We search for the pressure at which the mean nearest-neighbour distance of Ce3HfO8 (P4/mmm) reaches 2.306 Å within 0.001 Å, using PBE calculations in VASP. The available settings are limited to 0, 1.5, 3 and 4.5 GPa.

The first run, at 0 GPa, gives 2.308 Å. The current value is too high. Since pressure usually brings the atoms closer together, the next run uses 3 GPa and gives 2.297 Å. Since the results at 0 GPa and 3 GPa bracket the target, we calculate at 1.5 GPa in between and obtain 2.302 Å. The target of 2.306 Å falls between the results of the adjacent settings 0 GPa and 1.5 GPa. Both miss the tolerance, so the search finds no suitable setting. The best of the two is 0 GPa, which gives 2.308 Å, and a straight line between the results meets the target at about 0.5 GPa.

We summarize all of these runs in the table below, listed in the order in which they ran.

| pressure (GPa) | mean nearest-neighbour distance (Å) |
|---|---|
| 0 | 2.308 |
| 3 | 2.297 |
| 1.5 | 2.302 |